This problem asks for the biaxial strain in the (11-20) plane that brings the volume per atom of SiC (P6_3mc) to 10.529 Å³, within 0.040 Å³. Each run is a PBEsol calculation in the unnamed plane-wave code. Calculations can be carried out only at the following settings: -2.4, -1.2, 0, +1.2 and +2.4 %.

The first run, at 0 %, gives 10.335 Å³.
With the value too low, the choice of the next setting follows from physics: stretching a crystal usually gives it more volume. The run at +2.4 % gives 10.760 Å³.
The straight line through the two most recent results meets the target at roughly +1.1 %. At +1.2 %, the nearest setting available, the result is 10.544 Å³.
This is within the tolerance, and the search ends here.